Which biaxial strain in the (001) plane brings the volume per atom of AlGaS3 (Cc) to 22.398 Å³, within 0.050 Å³, was established by successive r2SCAN calculations with VASP. Only the settings -1.5, -0.75, 0, +0.75 and +1.5 % can be examined, as the runs are restricted to these values.

Starting at 0 %, the calculation gives 21.870 Å³.

It is known that stretching a crystal usually gives it more volume. As the result so far was too low, the search continued with +1.5 %, yielding 22.408 Å³.

That result falls within the tolerance, which brought the search to an end.

The runs suggest, on interpolation, that exactly 22.398 Å³ is reached at about +1.472 %.